### Share of Na replaced by K and the lattice parameter a of Na2O (antifluorite)

Calculations with PBEsol in VASP 6.6.1 show at which share of Na replaced by K the lattice parameter a of Na2O (antifluorite) comes to 6.2578 Å, within 0.0300 Å. We can compute results at 0, 25, 62.5, 87.5 and 100 %, and at no other setting.

The search begins at 0 %, with a result of 5.5293 Å. The search started from an extreme setting. That run gave a value that was too low. All remaining settings therefore lie on one side. The next choice was 25 %, which gave 5.8014 Å. By a linear estimate from the last two runs, the target lies near 67 %. The closest setting is 62.5 %. Its result is 6.0968 Å. The last two runs suggest, on a straight line, about 83 %. So the next run is at 87.5 %, the nearest setting. It gives 6.2644 Å. The run at 87.5 % gives 6.2644 Å, close enough to 6.2578 Å. In total, four runs were needed.

The following table gives every run, in the order of calculation.

```
share replaced (%),a (Å)
0,5.5293
25,5.8014
62.5,6.0968
87.5,6.2644
```